PBEsol calculations in Quantum ESPRESSO are run on 9 crystals of space group C2/m, one at a time, until one shows a formation energy of -2.5687 eV/atom within 0.0800 eV/atom.

Each candidate's mean nearest-neighbour distance is already available from earlier calculations, as shown here.

| candidate | mean nearest-neighbour distance (Å) |
|---|---|
| Zr4ZnPt | 2.86 |
| Sc3GaN4 | 2.18 |
| Co6Pd | 2.42 |
| LiNbO3 | 1.97 |
| Na2AlCoO4 | 2.02 |
| CoPd | 2.50 |
| WMo2Si2Ge4 | 2.62 |
| GaIn3N4 | 2.19 |
| ZrTiN2 | 2.15 |

The choice follows a trend from earlier results for crystals of space group C2/m: where the mean nearest-neighbour distance is larger, the formation energy is mostly higher as well.

The first candidate is Zr4ZnPt, with a formation energy of -0.4559 eV/atom. The last result is above the target, so GaIn3N4 follows, whose mean nearest-neighbour distance of 2.19 Å is smaller. It yields 0.0901 eV/atom. The result for GaIn3N4 moved away from the target, against the rule of thumb, so the mean nearest-neighbour distance is not all that counts. The search continues. Since the value exceeds the target, we pick Na2AlCoO4, with a smaller mean nearest-neighbour distance of 2.02 Å. Its result is -1.9851 eV/atom. A straight line through the last two results puts the target at a mean nearest-neighbour distance of about 1.97 Å. Of the remaining candidates, LiNbO3 comes nearest (1.97 Å) and gives -2.6053 eV/atom. This crystal is the one that was looked for, so the search ends after four runs.